## Finding the biaxial strain in the (110) plane that gives W (bcc) a target Drude plasma energy

Target: a Drude plasma energy of 7.46 eV ± 0.01 eV for W (bcc). The setting varied is biaxial strain in the (110) plane, and each run is an r2SCAN calculation in the unnamed plane-wave code. The available settings are limited to 0, +0.75, +1.5 and +2.25 %.

Starting at +1.5 %, the value obtained is 7.33 eV. As the result falls short of the target and one run cannot indicate the way to go, a further calculation is done at +0.75 %, with a result of 7.46 eV. At +0.75 %, with 7.46 eV, the target of 7.46 eV is met. The search took two runs.